## Selecting a crystal from crystals that contain selenium by its volume per atom

The target is a volume per atom of 29.092 Å³, within 0.300 Å³, and the candidates are 12 crystals that contain selenium. Calculations with HSE06 in the unnamed code are run for one candidate after another. The candidates are listed below together with their mean atomic mass, which does not need to be calculated.

| candidate | mean atomic mass (u) |
|---|---|
| Li2Al2Te3Se (C2) | 66.2 |
| Sn4TeSeS6 (R3m) | 72.8 |
| LiAl2AgSe4 (I-4) | 60.6 |
| Al2Ag2SeS3 (C2) | 55.6 |
| VSe (WC type) | 65.0 |
| CdSe (zinc blende) | 95.7 |
| PdTeSe (P3m1) | 104.3 |
| Li2SeC2SN2 (Pm) | 22.1 |
| LiGaSeS (I2_12_12_1) | 46.9 |
| SnPb6Se7 (R-3m) | 136.8 |
| MgSn2Pb2Se5 (Imm2) | 107.1 |
| Ga2CuAgSe4 (I-4) | 78.3 |

The choice of candidates is guided by earlier results for crystals that contain selenium: there, a higher mean atomic mass mostly comes with a larger volume per atom.

Starting with LiAl2AgSe4, the calculated volume per atom is 23.996 Å³. The last result falls short of the target, so CdSe is calculated next, with a higher mean atomic mass of 95.7 u. It gives 28.991 Å³. This value matches 29.092 Å³ within the tolerance, so this crystal is the one that was looked for.